At which number of layers does the energy above the bulk of PtTeSe (P3m1) reach 0.930 J/m², within 0.002 J/m²? Calculations with PBE+D3(BJ) in VASP 6.6.1 can answer this. Runs were possible at a fixed set of settings only. These were 1, 2, 3 and 5 layers.

The first run is at 2 layers. It gives 0.901 J/m². The result is below the target. We need a second point to learn the direction. At 5 layers, we get 0.935 J/m². One result is above the target and the other below, at 2 layers and 5 layers. A run at 3 layers, in between, gives 0.930 J/m². This is close enough to the target of 0.930 J/m². The search stops after three runs.